Question: which of 8 crystals of space group P6_222 has a minimum optical phonon frequency of 139 cm⁻¹, within 4 cm⁻¹? The minimum optical phonon frequency is calculated one candidate at a time with PET-OMat-S in UPET.

Earlier calculations give the bulk modulus of each candidate:

| candidate | bulk modulus (GPa) |
|---|---|
| MoSi2 | 198.26 |
| Al2Sn | 55.78 |
| TaVSi4 | 177.84 |
| CrSn2 | 72.19 |
| WSi2 | 214.38 |
| MoPb2 | 92.31 |
| Mg2Pd | 65.23 |
| Mg2Pt | 77.46 |

The choice of candidates follows a trend seen earlier for crystals of space group P6_222. Those with a higher bulk modulus mostly have a higher minimum optical phonon frequency.

The first candidate is TaVSi4. Its minimum optical phonon frequency comes out as 84 cm⁻¹. Below target. Next is WSi2, with a higher bulk modulus of 214.38 GPa: 138 cm⁻¹. The result is close enough to 139 cm⁻¹, and the search ends with this crystal.